The volume per atom is sought at which P (fcc) has a pressure of -4.5 GPa within 0.8 GPa. Each run is a BLYP calculation in the unnamed plane-wave code. The choice of setting is restricted to 14.76, 15.431, 16.773, 17.444 and 18.114 Å³.

A first run at 16.773 Å³ yields 0.0 GPa.

Because a smaller volume means a higher pressure, a value that is too high calls for a move to 18.114 Å³. That setting gives -4.5 GPa. The result is within the tolerance, so the search stops here, after two runs.